## Biaxial strain in the (0001) plane required for a given density in Ti2AlN (P6_3/mmc)

At what biaxial strain in the (0001) plane does the density of Ti2AlN (P6_3/mmc) come to 4.286 g/cm³, within 0.008 g/cm³? Calculations with SevenNet-0 in SevenNet answer this. Values exist only at -2.4, -1.6, -0.8 and 0 %, with no intermediate settings.

The search starts at -2.4 %, with 4.383 g/cm³.

It is known that stretching a crystal usually lowers its density. As the value obtained so far is too high, -0.8 % is chosen next and yields 4.307 g/cm³.

A straight line through the last two runs reaches the target at about -0.36 %, and the nearest available setting, 0 %, gives 4.269 g/cm³.

Neither -0.8 % nor 0 %, adjacent among the available settings, gives a result within the tolerance of the target value, although the target of 4.286 g/cm³ lies between them. The best available is 0 %, at 4.269 g/cm³. The straight line joining the two results meets the target at about -0.36 %.